Screening films with (110) faces for a particular surface energy

Calculations with SevenNet-0+D3(BJ) in SevenNet are used to identify which of 13 films with (110) faces reaches a surface energy of 0.57 J/m², within 0.07 J/m². The candidates are treated one at a time.

For each candidate, the mean nearest-neighbour distance is already known from previous calculations:

```
candidate,crystal structure,film,mean nearest-neighbour distance (Å)
Y2Si2O7(110),C2/m,16.3 Å,1.75
SiO2(110),rutile,14.7 Å,1.75
Cs2TiBr2Cl4(110),Imm2,12.0 Å,2.68
ZnO(110),zinc blende,4.8 Å,1.91
InP(110),zinc blende,12.5 Å,2.53
GaAlN2(110),P4/mmm,6.2 Å,2.03
SrB6(110),Pm-3m,11.8 Å,1.88
SnS2(110),Pa-3,4.5 Å,2.31
SiCO4(110),C222_1,4.4 Å,1.44
GaCuTe2(110),I-42d,4.2 Å,2.54
GaCuSe2(110),I-42d,7.9 Å,2.38
YScN2(110),P4/mmm,4.7 Å,2.20
InAlN2(110),I-42d,10.1 Å,1.93
```

Earlier results for films with (110) faces show that those with a larger mean nearest-neighbour distance mostly have a lower surface energy, and this guides the choice among the candidates. The first candidate is GaAlN2(110), whose surface energy comes out as 1.36 J/m². The result exceeds the target, and the search turns to a larger mean nearest-neighbour distance. The choice is GaCuSe2(110), at 2.38 Å, which yields 0.58 J/m². This crystal fulfils the requirement, and no further candidates need to be examined.